The aim here is to find the strain along [001] under uniaxial stress that gives ZrZn2 (cubic Laves) a mean nearest-neighbour distance of 2.711 Å, within 0.002 Å. I ran the calculations with optB88-vdW in SIESTA 5.4.2. The settings are limited to -3, -2, -1 and 0 %, so any run has to use one of them.

My first run was at 0 %. It gave 2.740 Å. The current value is too high. Stretching a crystal usually moves its atoms apart, so I chose -1 % as the next setting. It gave 2.726 Å.

Following a straight line through the last two runs leads to about -2.1 %. The nearest available setting, -2 %, gave 2.712 Å. Since this lies within the tolerance, no further runs were needed. The search took three runs in total.